## A search among crystals that contain oxygen for a chosen band gap

Among 8 crystals that contain oxygen, I wanted to find one with a band gap of 2.70 eV, allowing 0.08 eV. Rather than calculating all of them, I computed the band gap with PBE+D3(BJ) in PySCF 2.15.1 for one candidate after another. The geometries come from an earlier relaxation with PBEsol. To guide the search, I use the mean atomic mass, which is known for all candidates and given below.

```
candidate            mean atomic mass (u)
LaAgSO (P4/nmm)                     73.71
Nd2O3 (P-3m1)                       67.30
Li2O (antifluorite)                  9.96
Li8SeO3 (Pm-3m)                     15.21
Li8Se3O (Pm-3m)                     25.70
Cu3AgO2 (R-3m)                      55.08
AgAu3O2 (R-3m)                     121.80
ZnCdSn2O6 (R3)                      51.12
```

Among crystals that contain oxygen, a higher mean atomic mass has mostly gone together with a smaller band gap in earlier results, and I let this guide my choice.

A first calculation, for ZnCdSn2O6, gives 1.22 eV.

This is too low, so I turned to a crystal with a lower mean atomic mass: Li8SeO3, whose mean atomic mass is 15.21 u. It gives 2.78 eV.

This is the crystal I was looking for, so the search ends here, after two runs.